Using GPAW 26.7.0 with LDA, a series of runs is made to locate the biaxial strain in the (100) plane at which the minimum direct gap of HgCl2 (Pnma) matches 2.83 eV to within 0.01 eV. The geometries used here are not relaxed with the same method as the properties. They come from an earlier relaxation with HSE06+D3. Runs may be carried out at 0, +1.5, +3 and +4.5 %, and at no other settings.

The search begins at 0 %, where the value is 2.72 eV. Next is +3 %, which gives 2.83 eV. It was chosen because the first run, at an extreme of the range, gave a value below the target, so only one side of the range was left to search. That lies within tolerance of the target of 2.83 eV, and the search stops after two runs.